Solving for the biaxial strain in the (10-10) plane at which MgZnO2 (P3m1) reaches a target mean nearest-neighbour distance

The question is at which biaxial strain in the (10-10) plane the mean nearest-neighbour distance of MgZnO2 (P3m1) reaches 2.1130 Å. A tolerance of 0.0020 Å is allowed. Calculations with PBEsol in the unnamed code answer it. Only the following settings can be computed: -3, -2, -1 and 0 %.

The search begins at -3 %. This gives 2.0648 Å. The value so far is too low. We know that stretching a crystal usually moves its atoms apart. The next setting is therefore -2 %. It gives 2.0804 Å.

From the last two runs, a straight line gives about +0.1 %. We take 0 %, the nearest setting. It returns 2.1121 Å. The result is close enough to 2.1130 Å. No further run is needed.